To find a density of 8.16 g/cm³ within 0.20 g/cm³ among 11 crystals that contain selenium, the candidates are calculated one by one with PBEsol in GPAW. The candidates and their known mean atomic mass are listed in the table below.

<table>
<tr><th>candidate</th><th>structure</th><th>mean atomic mass (u)</th></tr>
<tr><td>MgPb3Te2Se2</td><td>P3m1</td><td>132</td></tr>
<tr><td>Cd4TeSe2S</td><td>Pmm2</td><td>96</td></tr>
<tr><td>Pb3Te2Se</td><td>P-6m2</td><td>159</td></tr>
<tr><td>MgZn2SeS2</td><td>I-4m2</td><td>50</td></tr>
<tr><td>MgZn2TeSe2</td><td>P3m1</td><td>73</td></tr>
<tr><td>TiTlSeO</td><td>Pmm2</td><td>87</td></tr>
<tr><td>Mg4TeSe3</td><td>P3m1</td><td>58</td></tr>
<tr><td>Ba4Se3S</td><td>Pm-3m</td><td>102</td></tr>
<tr><td>Ta4AlTe4Se4</td><td>F-43m</td><td>121</td></tr>
<tr><td>Ga2HgSe4</td><td>I-4</td><td>94</td></tr>
<tr><td>SrLi2Ta2Se7</td><td>I4/mmm</td><td>85</td></tr>
</table>

The choice of candidates is guided by earlier results for crystals that contain selenium, in which a higher mean atomic mass mostly coincides with a higher density. The calculation for MgPb3Te2Se2, taken first, yields 5.85 g/cm³. To raise the value, the next candidate is Pb3Te2Se, with a higher mean atomic mass of 159 u. Its result is 8.32 g/cm³. This is the crystal that was looked for, and the search ends.